The thickness of a film with (010) faces at which Ga3InSb2AsP (Cm) reaches a given ionisation energy

The question here is what thickness of a film with (010) faces brings the ionisation energy of Ga3InSb2AsP (Cm) to 4.79 eV, within 0.01 eV. Runs with PBEsol in VASP 6.6.1 are used to find it. The data set contains runs for 4.2, 6.3, 8.4 and 10.5 Å, and for no other settings.

At 4.2 Å, the first calculation gives 5.07 eV. The search started at one end of the available settings. That first value is too high, so the remaining candidates all lie on one side, and 6.3 Å comes next. Its result is 4.88 eV. The last step went the right way but not far enough, so the next run is at 10.5 Å, further on. It gives 4.79 eV. Since this falls within the tolerance, the search is complete.

For reference, every run mentioned so far is collected in the following table in the order it was carried out.

| thickness (Å) | ionisation energy (eV) |
|---|---|
| 4.2 | 5.07 |
| 6.3 | 4.88 |
| 10.5 | 4.79 |